# Finding the biaxial strain in the (001) plane at which YTaO4 (P2/c) reaches a target mean nearest-neighbour distance

Sought: the biaxial strain in the (001) plane that brings the mean nearest-neighbour distance of YTaO4 (P2/c) to 1.964 Å, within 0.001 Å. Each run uses PET-MAD-S 1.6+D3(BJ) in UPET 0.3.1. The choice is limited to -2.4, -1.6, -0.8 and 0 %, since calculations are possible at these settings and at no others.

The first run, at 0 %, gives 1.970 Å. It is known that stretching a crystal usually moves its atoms apart. Because the current value is too high, the next run used -0.8 % and obtained 1.967 Å.

Drawing a straight line through the last two results puts the target near -1.60 %. The run at -1.6 %, the nearest setting, gives 1.964 Å. This is within the tolerance. The search is complete after three runs.